### A prescribed density for Co3Pd (C2/m) and the biaxial strain in the (001) plane required to reach it

Calculations with PBEsol, performed with VASP, are used to establish at which biaxial strain in the (001) plane the density of Co3Pd (C2/m) comes to 10.28 g/cm³ within 0.02 g/cm³. The settings open to calculation are restricted to -1.5, -0.75, 0, +0.75 and +1.5 %.

The search is begun at 0 %, where 10.16 g/cm³ is obtained. The value obtained so far is too low. Since stretching a crystal usually lowers its density, the next run is made at -1.5 %, which gives 10.38 g/cm³.

If the last two runs are joined by a straight line, the target is reached at about -0.82 %. The nearest setting that can be used is -0.75 %, where the value is 10.27 g/cm³. This is within the tolerance, and the search ends.